We want the lattice parameter a of RuSi (WC type) to equal 3.039 Å, within 0.010 Å. The setting we vary is the share of Ru replaced by Mo. Each run is a PBEsol calculation in the unnamed plane-wave code. Only the following settings can be chosen for a run: 0, 25, 50, 75 and 100 %.

Let us start with 50 %. The result is 2.983 Å.

The target is higher than this. With only one run, the direction is unknown. So we also calculate at 100 %, which yields 3.098 Å.

A straight line through the two latest points crosses the target at roughly 74 %. So we go to 75 %, the nearest setting. This gives 3.037 Å.

The result is close enough to the target of 3.039 Å. We can stop the search now.